I wanted to know at which strain along [001] under uniaxial stress the band gap of LuYSi2O7 (C2) would come to 5.39 eV, within 0.01 eV. This was worked out with r2SCAN calculations in VASP 6.6.1. Because runs were possible at -1.6, -0.8, 0, +0.8 and +1.6 % only, the search was restricted to this set of settings.

At 0 %, the first calculation gave 5.36 eV.

The value was below the target. Since one run could not show the direction, a second run was made at +0.8 %, which gave 5.39 eV. This result was close enough to the target of 5.39 eV, and the search was stopped after two runs.